Picking a crystal from films that contain lanthanum by its ionisation energy

Among 8 films that contain lanthanum, we look for one with an ionisation energy of 5.592 eV, to within 0.100 eV. Calculations use WC in SIESTA, one candidate per run. The crystal structures had been relaxed with PBE before these calculations. We start from the band gap of each candidate, known from earlier calculations:

```
candidate          crystal structure                    film  band gap (eV)
LaSi(010)                       Pnma                   4.0 Å          0.219
La2LuYO6(11-20)                 P3m1                   5.7 Å          3.001
La2YSc3In3N9(010)                  –  7 Å, La at the surface          1.101
LaCuO2(10-10)                   R-3m                   6.7 Å          0.407
LaAlO3(100)                   I4/mcm                  10.8 Å          3.684
LaYO3(11-20)                    P3m1                   7.6 Å          3.364
LaNbSi2O8(100)                 I-4m2                   3.5 Å          1.140
LaClO(100)                    P4/nmm                  10.3 Å          4.085
```

The choice is guided by earlier results for films that contain lanthanum, where a larger band gap mostly went along with a higher ionisation energy. We start with LaYO3(11-20). Its ionisation energy comes out as 4.028 eV. That's too low, so next is a crystal with a larger band gap: LaClO(100), at 4.085 eV. It gives 5.564 eV. This crystal meets the target, and the search ends after two runs.